Which of 10 crystals of space group Cmcm has a formation energy of -0.63 eV/atom, within 0.09 eV/atom? We calculate the formation energy with PBEsol in VASP, one candidate at a time. The following table shows the mean nearest-neighbour distance for all candidates, known from earlier calculations.

```
candidate,mean nearest-neighbour distance (Å)
Co6Cu,2.289
CaSi,2.742
Li2La2Ge3,2.729
ZrTa2C3,2.225
NaIBr2O2,2.193
Li2CrO4,1.749
SrLaCuO4,2.094
AuPd2,2.775
FeCo6,2.274
MoB,2.073
```

Earlier results for crystals of space group Cmcm show that those with a larger mean nearest-neighbour distance mostly have a higher formation energy. We use this to guide the choice.

First we calculate Li2La2Ge3 and obtain -0.76 eV/atom. Since we are below the target, we move to a larger mean nearest-neighbour distance and try AuPd2, with a mean nearest-neighbour distance of 2.775 Å. This gives -0.06 eV/atom. Too high. Next is CaSi, whose mean nearest-neighbour distance is smaller, at 2.742 Å. Its result is -0.58 eV/atom. This is within the tolerance, so this crystal is the one we were looking for.